## The biaxial strain in the (11-20) plane at which AlGaO3 (R3c) reaches a given density

The task here is to find the biaxial strain in the (11-20) plane at which the density of AlGaO3 (R3c) comes to 5.338 g/cm³, within 0.010 g/cm³. We answer it by calculation with PBEsol in VASP. For this question the available settings are -2, -1, 0, +1 and +2 %, and the answer must be drawn from among them.

The search starts at -2 %, where the calculation gives 5.415 g/cm³.

The value so far is too high. Since stretching a crystal usually lowers its density, the next setting lies on the side that corrects this, and it is -1 %. It gives 5.343 g/cm³.

The target of 5.338 g/cm³ is thus met within the tolerance, and the search ends.